### Change in volume per atom among arsenic-doped crystals

Target: a change in volume per atom of -1.24 %, within 0.08 %. Candidates: 16 arsenic-doped crystals. Method: PET-OMat-S+D3(BJ) in UPET, one calculation at a time.

Below is the distance to the site's neighbours for each candidate, taken from earlier calculations.

```
candidate	crystal structure	defect	mean distance to neighbours (Å)
Bi3SbTe6	P1	As-doped, cell of 30 atoms	2.86
ZrSnSe2S2	Pm	As-doped, cell of 24 atoms	2.76
SnO2	P4_2/mnm	As-doped, cell of 24 atoms	2.50
Ti2Sn3Se4S6	P3m1	As-doped, cell of 45 atoms	2.70
WMo2Se3S3	Cm	As-doped, cell of 27 atoms	2.57
GaSe	P6_3/mmc	As-doped, cell of 32 atoms	2.42
WMo3Se5S3	P3m1	As-doped, cell of 36 atoms	2.56
ZrHfSeS3	P3m1	As-doped, cell of 24 atoms	2.68
GaIn3Se2S2	R3m	As-doped, cell of 32 atoms	2.59
BiSbTe2S	R3m	As-doped, +1% biaxial strain in the (0001) plane, cell of 35 atoms	3.13
SnSeS	P3m1	As-doped, cell of 36 atoms	2.71
Bi3Sb3Te8Se	Cm	As-doped, cell of 30 atoms	2.98
InSe	P6_3/mmc	As-doped, cell of 32 atoms	2.61
InP	zinc blende	As-doped, cell of 32 atoms	2.62
MoSe2	R3m	As-doped, −0.75% biaxial strain in the (0001) plane, cell of 36 atoms	2.56
W4SeS7	P3m1	As-doped, cell of 36 atoms	2.56
```

In arsenic-doped crystals, the change in volume per atom is mostly smaller where the distance to the site's neighbours is larger. Earlier results show this, and we use it to choose. Start with As-doped SnO2. Result: 6.65 %. The result is above the target. So the next pick is As-doped BiSbTe2S, with a larger distance to the site's neighbours of 3.13 Å. It gives -1.23 %. The result is within the tolerance. The search ends with this crystal.